Which of 13 crystals of 5 elements has a formation energy of -1.366 eV/atom, within 0.090 eV/atom? We calculate the formation energy for one candidate at a time, with PBEsol in GPAW.

This table lists the known mean atomic mass of each candidate.

| candidate | structure | mean atomic mass (u) |
|---|---|---|
| GaInAg2TeSe3 | P1 | 95.60 |
| ZnHgSnSe2S2 | C2 | 86.68 |
| Ta2BiPS4O4 | Cm | 66.17 |
| MgHfTiPbO6 | F-43m | 55.39 |
| BaSrTiNbO6 | F-43m | 46.17 |
| BaSrFe4P3Br3 | Amm2 | 65.08 |
| Al3In3SbAs3P2 | P31m | 69.49 |
| Zn2CdHgTe2Se2 | Pmm2 | 107.11 |
| CsRbInCuCl6 | F-43m | 60.94 |
| Al2In4AsPN4 | Cm | 56.26 |
| Cu2HgGeTeS3 | Cm | 78.01 |
| Na2AsPH8O10 | Pm | 14.54 |
| Mg2Ag4SiGeTe8 | C2 | 100.10 |

Earlier results for crystals of 5 elements show that those with a higher mean atomic mass mostly have a higher formation energy. We use this to guide the choice.

The calculation for BaSrTiNbO6, the first candidate, gives -3.099 eV/atom. That is too low, so the next crystal should have a higher mean atomic mass: GaInAg2TeSe3, with 95.60 u. It gives -0.343 eV/atom. A linear estimate from the last two results points to a mean atomic mass near 77.25 u. The closest remaining candidate is Cu2HgGeTeS3, at 78.01 u, which gives -0.262 eV/atom. Cu2HgGeTeS3 does not follow the rule of thumb, since its result is further from the target. So mean atomic mass is only a rough guide, and the search continues. To come down, we choose MgHfTiPbO6, whose mean atomic mass is lower, at 55.39 u. Its result is -2.502 eV/atom. Draw a straight line through the last two results: it reaches the target at a mean atomic mass of about 66.86 u. Among those left, Ta2BiPS4O4 with 66.17 u is nearest. Its result is -1.382 eV/atom. That matches -1.366 eV/atom closely enough, and we have found our crystal.